Screening films with (010) faces by ionisation energy

We search 13 films with (010) faces for one with an ionisation energy of 5.420 eV, within 0.100 eV, and calculate the ionisation energy with PBE in the unnamed plane-wave code for one candidate at a time. The candidates and their band gaps, known from earlier calculations, appear in the table.

| candidate | crystal structure | film | band gap (eV) |
|---|---|---|---|
| SiGeO4(010) | P2_1/c | 4.4 Å | 3.083 |
| TaNbO5(010) | P2_1/m | 5.8 Å | 2.383 |
| Ga3As2P(010) | Imm2 | 6.0 Å | 0.460 |
| SnSiO4(010) | Cmmm | 16.3 Å | 1.370 |
| YGaIn2N4(010) | Cm | 8.9 Å | 0.623 |
| GaIn3N4(010) | Cm | 3.5 Å | 1.183 |
| Pt3Te4Se2(010) | Cm | 4.0 Å | 0.767 |
| Mg2ZnCdO4(010) | Amm2 | 12.0 Å | 1.050 |
| MgCd4Te4S(010) | Cm | 4.6 Å | 2.136 |
| Zn2Cd3S5(010) | Cm | 8.1 Å | 1.876 |
| Al2InAs3(010) | Imm2 | 18.7 Å | 0.858 |
| Ta2O5(010) | Pmmn | 6.6 Å | 2.027 |
| Ge2Sn2C(010) | Cm | 3.9 Å | 0.572 |

Among films with (010) faces, a larger band gap mostly goes with a higher ionisation energy, according to earlier results. The search uses this to pick candidates.

1. For Ga3As2P(010), the first candidate, we get 5.178 eV.
2. Too low. We therefore turn to YGaIn2N4(010), whose band gap is larger at 0.623 eV, and obtain 4.406 eV.
3. YGaIn2N4(010) does not follow the rule of thumb: its result moves away from the target. Other factors besides band gap play a part, and we keep searching. We are below the target and move to a larger band gap: SnSiO4(010), at 1.370 eV, yields 7.128 eV.
4. The linear estimate through the last two points is a band gap of 0.901 eV. The nearest candidate still open is Al2InAs3(010), with 0.858 eV. The result is 5.107 eV.
5. A linear estimate from the last two results suggests a band gap of roughly 0.937 eV. The closest remaining candidate is Mg2ZnCdO4(010), with 1.050 eV, whose calculation yielded 5.457 eV.

With this result the crystal matches 5.420 eV, and the search stops after five runs.